The aim is to find which of 11 crystals that contain cobalt has a formation energy of −0.63 eV/atom, to within 0.03 eV/atom. The formation energy is calculated for one candidate at a time with PBEsol in GPAW.

The table below gives the known mean atomic mass of every candidate.

| candidate | structure | mean atomic mass (u) |
|---|---|---|
| Ti4Fe3Co | Im-3m | 52.2 |
| TiCo2MoSi2 | Pmc2_1 | 53.0 |
| TiCo4Ge | P-6m2 | 59.4 |
| Ta4CoRuMo2 | R-3m | 134.5 |
| FeCoO2 | P3m1 | 36.7 |
| Al8Co3Ni5 | Pmmm | 42.9 |
| V2Co | antifluorite | 53.6 |
| Ti3Co2Pt2Si | Pm | 85.0 |
| CoAg2Sn | P4/nmm | 98.3 |
| Co2Sb2PS | Pm | 70.7 |
| CoPt | Imm2 | 127.0 |

In earlier results for crystals that contain cobalt, those with a higher mean atomic mass have mostly had a higher formation energy. This trend, which holds for crystals that contain cobalt, is used to guide the choice.

Co2Sb2PS is tried first and gives −0.42 eV/atom.

The result exceeds the target, so a crystal with a lower mean atomic mass is needed. Ti4Fe3Co, with 52.2 u, gives −0.45 eV/atom.

Too high, so FeCoO2 is chosen next for its lower mean atomic mass of 36.7 u. Its result is −0.68 eV/atom.

A linear estimate from the last two results points to a mean atomic mass of roughly 40.1 u. The closest remaining candidate is Al8Co3Ni5, at 42.9 u, which gives −0.64 eV/atom.

This crystal is therefore the one that was looked for, and no further candidates need checking.